There are 11 crystals that contain phosphorus to choose from, and the one wanted has a maximum zone-centre phonon frequency without LO shift of 282 cm⁻¹, to within 20 cm⁻¹. Its maximum zone-centre phonon frequency without LO shift is found by calculations with PET-OMat-S in UPET, done for one candidate after another.

From previous calculations, the volume per atom is known for all of the candidates. These values are collected in the table.

| candidate | volume per atom (Å³) |
|---|---|
| Si3P2N2 (P2_1/m) | 14.9 |
| VCrP8 (C2) | 15.4 |
| In5Sb4P (R3m) | 34.5 |
| Al8As7P (Pmm2) | 23.2 |
| AlGa4P5 (R3m) | 20.9 |
| AlSbP2 (R3m) | 26.5 |
| Al2AsP (P3m1) | 22.2 |
| AlGa2BiP4 (Pm) | 23.2 |
| AlB4P4N (R3m) | 11.7 |
| Ga4As3P (P-43m) | 23.1 |
| Al7Sb4P3 (Imm2) | 25.8 |

For crystals that contain phosphorus, previous calculations suggest that a larger volume per atom usually goes together with a smaller value of the maximum zone-centre phonon frequency without LO shift. The search made use of this trend.

1. For the first candidate, Al7Sb4P3, the calculated maximum zone-centre phonon frequency without LO shift is 405 cm⁻¹.
2. This is too high, so the next candidate has a larger volume per atom: AlSbP2, with 26.5 Å³. It gives 464 cm⁻¹.
3. The result for AlSbP2 does not follow the rule of thumb and lies further from the target. This means that other things besides the volume per atom play a part, and the search goes on. Since the result is above the target, a crystal with a larger volume per atom is chosen next. This is In5Sb4P, whose volume per atom is 34.5 Å³, and it gives 281 cm⁻¹.

With this value inside the tolerance, this crystal is the one that was looked for.